For Na3ScI6 (Fm-3m), the pressure is varied until the change in volume per atom is within 0.60 % of -20.95 %. The runs use PBE in Quantum ESPRESSO. Results can be obtained for 1.5, 3, 4.5 and 6 GPa, and for no setting in between or beyond.

The search begins at 3 GPa, which gives -13.83 %.

The value is too high. A single run gives no direction, so a second run follows at 4.5 GPa, giving -17.85 %.

From a straight line through the two latest points, the target lies at about 5.7 GPa. At 6 GPa, the nearest setting, the result is -21.07 %.

The result lies close enough to the target of -20.95 %, so no further run is needed.